Calculations with PBEsol in GPAW were run for SiGe3 (P-6m2) to find the strain along [0001] under uniaxial stress giving a transverse strain of -0.16 %, within 0.03 %. Only the settings -2, -1, +1 and +2 % were accessible to the calculations.

The first run, at +2 %, gave -0.28 %. The next setting followed from physics: a crystal that is stretched in one direction usually shrinks across it. As the value was too low, we ran +1 %, which gave -0.15 %. The value fell within the tolerance around the target of -0.16 %, which ended the search. From interpolation between the runs, the setting for exactly -0.16 % was estimated at about +1.08 %.